Calculations with SevenNet-0 in SevenNet locate the pressure that brings the lattice parameter c of MgZnO2 (C2/m) to 5.174 Å, within 0.005 Å. The computed data cover only the settings 0, 2.5, 5, 7.5 and 10 GPa.

The first run, at 5 GPa, gives 5.196 Å. The result is too high, and because pressure usually shortens the lattice parameters, the correction points toward 7.5 GPa. The run there gives 5.173 Å. This is within the tolerance of the target, and the search ends. The exact target of 5.174 Å corresponds, by interpolation, to about 7.39 GPa.